Search over strain along [100] under uniaxial stress for a prescribed minimum direct gap of Ga2O3 (C2/m)

We sought the strain along [100] under uniaxial stress at which the minimum direct gap of Ga2O3 (C2/m) reaches 1.893 eV, within 0.008 eV, using PBE calculations in CP2K. Runs are available at -2, -1, 0, +1 and +2 % and at no other settings.

A calculation at −2 % gives a value of 2.014 eV. Since the first run was made at an extreme setting and the value obtained was too high, the remaining settings all lie on one side. Of these, −1 % is the next, and it gives 1.978 eV.

A linear estimate based on the last two points places the target near +1.4 %. We therefore ran at +1 %, the closest setting available, and obtained 1.898 eV. With the target of 1.893 eV now matched within the tolerance, the search ends after three runs.